# A screen of crystals of space group Fm-3m by band gap

This page records a search among 10 crystals of space group Fm-3m for a band gap of 2.29 eV (tolerance 0.09 eV). Each candidate was calculated individually with AM05 as implemented in Elk. Structural relaxation was carried out beforehand with PBEsol, and the resulting structures were used without further change.

For every candidate, the mean atomic mass is known beforehand and given below.

```
candidate   mean atomic mass (u)
Cs2AgSbCl6                 70.81
Ba2TiPbO6                  62.57
TiTaRh6                   105.78
V3Cr                       51.21
VCr3                       51.73
K2TaNbO6                   44.80
K2TaBiO6                   56.41
Cs2SnI6                   127.33
Ca2TiPbO6                  43.12
Li6Br3N                    29.54
```

In earlier results for crystals of space group Fm-3m, crystals with a higher mean atomic mass have mostly shown a smaller band gap. This observation is used to choose among the candidates.

1. The value obtained for Cs2SnI6, the starting candidate, is 0.00 eV.
2. As the result falls short of the target, the search moves to a lower mean atomic mass. The next candidate, VCr3 (51.73 u), yields 0.00 eV.
3. The next candidate is Li6Br3N, selected for its lower mean atomic mass of 29.54 u, since the previous value was too low. Its result is 2.32 eV.

Since the value is within the tolerance, this crystal is identified as the one sought, and no further candidates need to be examined.